### Searching crystals that contain silicon for a target maximum zone-centre phonon frequency without LO shift

We want a crystal among 13 crystals that contain silicon whose maximum zone-centre phonon frequency without LO shift is 556 cm⁻¹ to within 9 cm⁻¹. Each candidate is calculated separately with PBEsol in VASP 6.6.1. The mean nearest-neighbour distance of every candidate is known from earlier calculations and listed below.

```
candidate           mean nearest-neighbour distance (Å)
Si2Ge (Imma)                                       2.37
BaNa2SiSe4 (I-42m)                                 2.55
TiSi3C4 (P-4m2)                                    1.91
Be2SiSnP4 (I-4)                                    2.21
RuSi (P2_13)                                       2.38
CdAgAuSiS4 (I-4)                                   2.28
CoIrSi2 (P4/mmm)                                   2.44
Si3Ge5 (P-43m)                                     2.41
TcSi (P2_13)                                       2.38
NiSi (P4/mmm)                                      2.45
Si9Pb (Imm2)                                       2.37
LaIr2Si2 (I4/mmm)                                  2.56
FeNiSi2 (Pmn2_1)                                   2.26
```

The choice follows a trend from earlier results for crystals that contain silicon: where the mean nearest-neighbour distance is larger, the maximum zone-centre phonon frequency without LO shift is mostly lower.

The search starts with RuSi, which yields 447 cm⁻¹. The result lies below the target. A crystal with a smaller mean nearest-neighbour distance comes next, FeNiSi2 (2.26 Å), and gives 497 cm⁻¹. To raise the value, the next choice has a smaller mean nearest-neighbour distance: Be2SiSnP4, with 2.21 Å, giving 620 cm⁻¹. The search ends without a match. Based on the results so far and the rule guiding the search, the wanted crystal should have a mean nearest-neighbour distance between 2.21 Å and 2.26 Å, but none of the untried candidates falls in that range. The closest result was that of FeNiSi2, at 497 cm⁻¹.